### Worked example: which pressure yields the wanted density of states near the Fermi level for TaVSe5 (I4mm)

Our target is a density of states near the Fermi level of 0.64 states/eV per atom for TaVSe5 (I4mm), with a tolerance of 0.01 states/eV per atom. The quantity to vary is the pressure. Calculations are done with PBEsol in GPAW. The calculations are limited to the settings 0, 2, 4 and 8 GPa.

Step 1: run at 0 GPa. The value is 0.67 states/eV per atom.
The first setting lies at the end of the range. Its value is too high. So the search continues on the one side that is left, with 4 GPa. This gives 0.62 states/eV per atom.
A straight line through the last two runs reaches the target at about 2.4 GPa. The nearest available setting is 2 GPa. It gives 0.64 states/eV per atom.
The value matches the target within the tolerance. The search is complete after three runs.